## Finding the pressure that gives AlCuO2 (R-3m) a chosen minimum optical phonon frequency

We want to find the pressure at which AlCuO2 (R-3m) has a minimum optical phonon frequency of 145 cm⁻¹, with a tolerance of 1 cm⁻¹. To do this, we run PBEsol calculations in VASP at several settings. The available settings are 0, 4, 8, 12 and 16 GPa. Any answer therefore has to be one of these values.

The first run, at 0 GPa, gives 155 cm⁻¹. We started at the edge of the range of settings. That result was too high, which left only the settings on one side as candidates. Of these, 4 GPa came next, with a result of 152 cm⁻¹. A linear estimate from the last two runs puts the target at roughly 13.3 GPa. The nearest setting available is 12 GPa, and the run there yields 145 cm⁻¹. That is close enough to the target of 145 cm⁻¹, and no further runs were needed. In total the search took three runs.